Tuning the mean nearest-neighbour distance of TaNbVN3 (P3m1) through the pressure

To find the pressure at which TaNbVN3 (P3m1) attains a mean nearest-neighbour distance of 2.1305 Å, within 0.0008 Å, we performed a series of PBEsol calculations with VASP. Since runs are possible only at 0, 2, 4, 6 and 8 GPa, the answer is restricted to these values.

Starting at 8 GPa, we obtain 2.1229 Å. It is known that pressure usually brings the atoms closer together. As the current result was too low, this pointed to 4 GPa as the next setting, and the run there gave 2.1305 Å. This value lies within the tolerance, so the search was complete after two runs.